Screening crystals of space group I-4 for a desired band gap

Calculations with LDA+U in Quantum ESPRESSO 7.5 are used to find, among 8 crystals of space group I-4, a crystal with a band gap of 3.2 eV, within 0.1 eV. The candidates are treated one at a time. Prior to these calculations, the crystal structures were relaxed with PBEsol. Each candidate is listed below together with its mean atomic mass, which is already known.

| candidate | mean atomic mass (u) |
|---|---|
| LiCoPO4 | 23.0 |
| ZnBeGaCuS4 | 42.0 |
| Zn2AlPN4 | 30.6 |
| BaSrHfTiO6 | 54.7 |
| ScZn2PN4 | 32.8 |
| Zn2GaPN4 | 35.9 |
| Zn2InPN4 | 41.6 |
| LiZnPO4 | 23.9 |

As earlier results for crystals of space group I-4 show, those with a higher mean atomic mass mostly have a smaller band gap, and this relationship informs the order in which candidates are examined. Starting with BaSrHfTiO6, the calculated band gap is 2.7 eV. To raise the result, a candidate with a lower mean atomic mass is selected, namely ZnBeGaCuS4 (42.0 u). It yields 2.2 eV. The value obtained for ZnBeGaCuS4 moved in the wrong direction, indicating that the mean atomic mass is not all that governs the result. Since the result falls short of the target, the next candidate is chosen with a lower mean atomic mass. This is Zn2AlPN4, with a mean atomic mass of 30.6 u, and its calculation yields 3.2 eV. The result matches the target of 3.2 eV within the tolerance, so this crystal is identified as the one sought.